Calculations with PBE in SIESTA are used to find the pressure for which Cu2Ag3AuSn2 (Amm2) attains a lattice parameter b of 5.71 Å, to within 0.02 Å. The settings considered here are restricted to 0, 5, 10, 15 and 20 GPa.

An initial run is made at 0 GPa and results in 6.04 Å. It is known that pressure usually shortens the lattice parameters. With the current value too high, the calculation was therefore repeated at 5 GPa, which yielded 5.93 Å. A straight line through the last two runs reaches the target at about 15.0 GPa. The nearest available setting, 15 GPa, gives 5.77 Å. From a straight line through the two most recent results, the target is expected at about 18.7 GPa. The run is made at 20 GPa, the nearest available setting, and gives 5.71 Å. The result is therefore sufficiently close to the target of 5.71 Å, and no further runs were needed.